For W2Te3Se (P3m1), the strain along [1-100] under uniaxial stress is varied until the minimum direct gap equals 1.085 eV within 0.010 eV. All runs use r2SCAN+rVV10 in VASP. Prior to these calculations, all structures had been relaxed with rev-vdW-DF2. The available settings are limited to -4.5, -3, -1.5 and 0 %.

At 0 %, the first result is 0.944 eV. The result from the first run, made at one end of the settings, is too low. The search is thus confined to one side, and -1.5 % follows. The value obtained is 1.016 eV. A linear estimate from the last two runs puts the target near -2.9 %. The closest setting available is -3 %, which gives 1.079 eV. This is close enough to the target. The search was completed in three runs.